This entry records the search for the biaxial strain in the (001) plane at which the volume per atom of ZrHfNbN3 (I4mm) reaches 11.428 Å³, within 0.030 Å³. Each run is a PBEsol calculation performed in GPAW 26.7.0. Calculations are available only at the following settings: 0, +1, +2 and +3 %.

A first calculation at 0 % returns 11.229 Å³.

So far the result is too low. It is known that stretching a crystal usually gives it more volume. The search therefore moves to +2 %, which yields 11.602 Å³.

The straight line defined by the last two runs meets the target at approximately +1.1 %. The next run is therefore made at +1 %, the nearest available setting, giving 11.415 Å³.

This value meets the target of 11.428 Å³ within the tolerance, which concludes the search.